### Mean nearest-neighbour distance of ReW2O9 (P-3m1) as a function of biaxial strain in the (0001) plane

The mean nearest-neighbour distance of ReW2O9 (P-3m1) depends on the biaxial strain in the (0001) plane. The setting at which it reaches 1.8985 Å, within 0.0006 Å, is located here by calculations with PBEsol in VASP 6.6.1. It should be understood that results can be obtained solely at 0, +0.8, +1.6 and +2.4 %.

At 0 %, the starting point, the result is 1.8858 Å. At this stage the result is too low. It is known that stretching a crystal usually moves its atoms apart, and the search therefore moves to +1.6 %, where the value is 1.8939 Å. On a linear estimate from the preceding two runs, the target should be met near +2.51 %. The next run is at +2.4 %, the nearest setting available, and gives 1.8982 Å. The target is reached at +2.4 %, with 1.8982 Å. A total of three runs was needed.

A complete list of the runs, arranged in the order in which they were made, is given below.

```
strain (%)  mean nearest-neighbour distance (Å)
0                                        1.8858
1.6                                      1.8939
2.4                                      1.8982
```